Target: a volume per atom of 12.44 Å³ (tolerance 0.07 Å³) for H2C9S2N2Cl2 (P-1), adjusted through the pressure. Method: PET-MAD-S 1.6+D3(BJ), UPET 0.3.1. The computed settings are restricted to 0, 0.5, 1, 1.5 and 2 GPa.

A first run was made at 0 GPa. It gives 13.55 Å³. It is known that pressure lowers the volume per atom. As the value so far is too high, the next run used 0.5 GPa and yielded 13.08 Å³.

The last two results, connected by a straight line, meet the target at about 1.18 GPa. At 1 GPa, the closest available setting, the result is 12.73 Å³. Drawing a straight line through the last two points places the target at about 1.41 GPa. The run at 1.5 GPa, the nearest available setting, gives 12.44 Å³. This is within the tolerance, and the search ends after four runs.

The runs described above are listed below in the order in which they were performed.

| pressure (GPa) | volume per atom (Å³) |
|---|---|
| 0 | 13.55 |
| 0.5 | 13.08 |
| 1 | 12.73 |
| 1.5 | 12.44 |